The task is to find which of 11 crystals of space group P6_3mc has a minimum optical phonon frequency of 36.0 cm⁻¹, within 2.0 cm⁻¹. The minimum optical phonon frequency is calculated for one candidate at a time with PET-OMat-S in UPET. Values of the bulk modulus, known from earlier calculations, are available for every candidate:

```
candidate	bulk modulus (GPa)
ZnBeS2	77.87
SrYMg4	33.07
ReBC	364.52
GePb2C	45.98
AlGaInN3	152.87
NbNiGe	166.79
Al2CuIr	143.34
TaNbCN	289.58
HfCrAlC	142.29
LiCdSb	26.79
ZrTaAlC	147.68
```

The choice of candidate follows a trend from earlier results for crystals of space group P6_3mc: where the bulk modulus is higher, the minimum optical phonon frequency is mostly higher as well.

Calculation of ReBC comes first and gives 77.4 cm⁻¹. To lower the result, the search moves to a lower bulk modulus, choosing NbNiGe (166.79 GPa). Its result is 136.9 cm⁻¹. The rule of thumb fails for NbNiGe, whose result is further from the target. Other factors besides bulk modulus play a part, and the search continues. To lower the result, the search moves to a lower bulk modulus, choosing LiCdSb (26.79 GPa). Its result is 37.0 cm⁻¹. This crystal is the one that was looked for, and the search ends after three runs.